The task: find the pressure at which MgCO3 (R-3c) has a c-axis lattice thermal conductivity at 300 K of 21.9 W/(m K), within 0.4 W/(m K). We calculate with PBEsol in VASP. We restrict the search to 0, 3, 6 and 9 GPa, since these are the only settings at which a run is possible.

A first calculation at 0 GPa gives 15.6 W/(m K). Our first choice is the setting at one end of the range, and the result is too low. Only one side is left to search. We continue with 6 GPa, which gives 20.6 W/(m K). We are moving toward the target, but too slowly. A run further on, at 9 GPa, gives 22.7 W/(m K). We find no setting within the tolerance. The results for 6 GPa and 9 GPa enclose the target, 21.9 W/(m K), and 9 GPa lies closest at 22.7 W/(m K). Drawing a straight line between the two, we estimate the target at about 7.9 GPa.